This search looks for a Debye temperature of 480.51 K, within 10.00 K, among 15 crystals that contain cobalt. Each candidate is calculated in turn, using PET-OMat-S in UPET 0.3.1. Below is the volume per atom for each candidate. These values come from earlier calculations.

\begin{tabular}{lrr}
\hline
candidate & structure & volume per atom (Å³) \\
\hline
AlCo2Cu & P4/mmm & 11.4 \\
ZnCdCo2O4 & Cm & 13.4 \\
Al2Co5Pt & R-3m & 12.1 \\
Ti6Co2NiW3 & Cmmm & 14.7 \\
MgCo4NiO8 & F-43m & 9.6 \\
MnFe2Co & P3m1 & 10.3 \\
Al2FeCo3 & P-3m1 & 11.6 \\
TiCoAs & half-Heusler & 14.7 \\
Co2Pt2SiGe & Pm & 13.3 \\
MnFeCoNi5 & Pmm2 & 11.1 \\
Li3Co4Ni2Ge3 & Imm2 & 11.1 \\
VCoPt2Si4 & Pm & 14.2 \\
CoNi2PtGe4 & Pm & 14.4 \\
Zr2CoAg & Amm2 & 18.6 \\
Co3NiCu8Ag4 & P3m1 & 13.2 \\
\hline
\end{tabular}

The search relies on a rule for crystals that contain cobalt. From earlier results, those with a larger volume per atom mostly show a lower Debye temperature.

1. The first candidate is ZnCdCo2O4. Its Debye temperature comes out as 320.43 K.
2. Too low. We pick a candidate with a smaller volume per atom, MnFe2Co (10.3 Å³). The result is 564.71 K.
3. Linear estimate: a volume per atom of about 11.4 Å³. Nearest remaining candidate: AlCo2Cu (11.4 Å³). Result: 460.25 K.
4. This falls short. The next candidate, MnFeCoNi5, has a smaller volume per atom of 11.1 Å³. Its result is 478.87 K.

This crystal is the match. The search took four runs.